# Finding a crystal with a given band gap among crystals that contain lead

Which of 9 crystals that contain lead has a band gap of 1.86 eV, within 0.08 eV? To answer this, the band gap was calculated for one candidate at a time with PBE in SIESTA. Before these calculations, the structures had been relaxed with PBEsol. Each candidate's mean atomic mass, known before the search, is shown below.

<table>
<tr><th>candidate</th><th>mean atomic mass (u)</th></tr>
<tr><td>Ta2PbO6 (Pnma)</td><td>74</td></tr>
<tr><td>PbTiO3 (P4mm)</td><td>61</td></tr>
<tr><td>BaSn2PbO6 (P4/mmm)</td><td>68</td></tr>
<tr><td>SrSi2PbO6 (P4/mmm)</td><td>45</td></tr>
<tr><td>Li4InAgPb2 (R-3m)</td><td>83</td></tr>
<tr><td>NaInPtPb (F-43m)</td><td>135</td></tr>
<tr><td>HfRuPb2O6 (I4/m)</td><td>79</td></tr>
<tr><td>Ti2SnPbO6 (P4/mmm)</td><td>52</td></tr>
<tr><td>Na4AuPd3Pb4 (C222)</td><td>120</td></tr>
</table>

Among crystals that contain lead, a higher mean atomic mass has mostly gone with a smaller band gap in earlier results, and the choice of candidates follows this trend.

1. To begin, NaInPtPb is taken, giving a band gap of 0.00 eV.
2. Below target. Next is Ta2PbO6, chosen for its lower mean atomic mass (74 u), with the result 2.56 eV.
3. Next, Li4InAgPb2 is chosen, since its mean atomic mass of 83 u lies nearest to 91 u, where a straight line through the last two results meets the target. It gives 0.00 eV.
4. From a straight line through the two most recent results, the target corresponds to a mean atomic mass of roughly 76 u. The nearest remaining candidate, HfRuPb2O6 (79 u), gives 0.00 eV.

At the end of the search, no candidate matched. The results so far, combined with the rule that guided the selection, narrow the expected mean atomic mass to values between 74 u and 79 u. No candidate left untried falls within these bounds. The closest result, 2.56 eV, was obtained for Ta2PbO6 over four runs in total.